**Finding the pressure that gives Nb3P (I-42m) the wanted mean nearest-neighbour distance**

Using r2SCAN in the unnamed plane-wave code, we look for the pressure at which the mean nearest-neighbour distance of Nb3P (I-42m) equals 2.562 Å to within 0.003 Å. Keep in mind that calculations are available only at 0, 5, 10 and 20 GPa, so the answer has to be one of these settings.

At 0 GPa, the first calculation yields 2.580 Å. So far the result is too high. Recall that pressure usually brings the atoms closer together. Following that, we try 10 GPa next and obtain 2.546 Å. Fitting a straight line to the last two results suggests 5.3 GPa. Rounding to the nearest available setting, we run 5 GPa and get 2.563 Å. That is close enough to the target of 2.562 Å, and the search ends after three runs.

To close, the table shows all runs in the order in which they were made.

```
pressure (GPa)  mean nearest-neighbour distance (Å)
0                                             2.580
10                                            2.546
5                                             2.563
```